The task is to find which of 11 crystals of the NiAs type has a minimum optical phonon frequency of 165 cm⁻¹, within 5 cm⁻¹. The minimum optical phonon frequency is calculated for one candidate at a time with PBE in Quantum ESPRESSO 7.5. Values of mean nearest-neighbour distance for each candidate, from earlier calculations, are listed below.

| candidate | mean nearest-neighbour distance (Å) |
|---|---|
| NbN | 2.2386 |
| LiBr | 2.7523 |
| RhBi | 2.8021 |
| PdBi | 2.8746 |
| LiI | 3.0040 |
| BaO | 2.7687 |
| LiCl | 2.5731 |
| TaN | 2.2409 |
| ZnS | 2.5594 |
| MgTe | 2.9878 |
| ZrN | 2.2985 |

Earlier results for crystals of the NiAs type show that those with a larger mean nearest-neighbour distance mostly have a lower minimum optical phonon frequency. This guides the choice of candidates.

LiCl is calculated first and gives 110 cm⁻¹. Too low. Moving to a smaller mean nearest-neighbour distance, the next run is NbN (mean nearest-neighbour distance 2.2386 Å), with a result of 167 cm⁻¹. With this result the target of 165 cm⁻¹ is met. This is the crystal sought.